## Locating the target band gap in a screen of crystals of three elements

We look for a crystal among 15 crystals of three elements with a band gap of 0.85 eV, to within 0.10 eV. Each run covers one candidate, with PBEsol in ABINIT.

For each candidate, the mean nearest-neighbour distance from earlier calculations is listed below.

| candidate | structure | mean nearest-neighbour distance (Å) |
|---|---|---|
| AlCuO2 | R-3m | 1.8686 |
| ZrTi3N4 | Pmmm | 2.1155 |
| Ru4Si3Pb | R3 | 2.4434 |
| Sr2ZnN2 | I4/mmm | 2.0962 |
| MgHgS2 | P-4m2 | 2.4729 |
| Nb2PbO6 | P-31m | 2.0470 |
| GaInSb2 | R3m | 2.6936 |
| MgSc2Se4 | spinel | 2.5932 |
| Mg3ZnO4 | I4/mmm | 2.1018 |
| ZrHfN2 | P4/mmm | 2.2615 |
| W2SiC | P-6m2 | 2.2891 |
| NbWMo2 | F-43m | 2.7432 |
| Sc6In2O | Fm-3m | 2.4002 |
| ScAlO3 | P6_3/mmc | 1.9945 |
| GaCuO2 | R-3m | 1.8818 |

Earlier results show that for crystals of three elements the mean nearest-neighbour distance and the band gap mostly move in opposite directions: a larger mean nearest-neighbour distance, a smaller band gap. The choice follows this rule.

We start with Sc6In2O. Its band gap comes out as 0.00 eV. This is too low, so next is a crystal with a smaller mean nearest-neighbour distance: ZrTi3N4, with 2.1155 Å. It gives 0.00 eV. The result is below the target, so the next candidate has a smaller mean nearest-neighbour distance. GaCuO2, at 1.8818 Å, gives 0.91 eV. This crystal is therefore the one looked for. Search complete after three runs.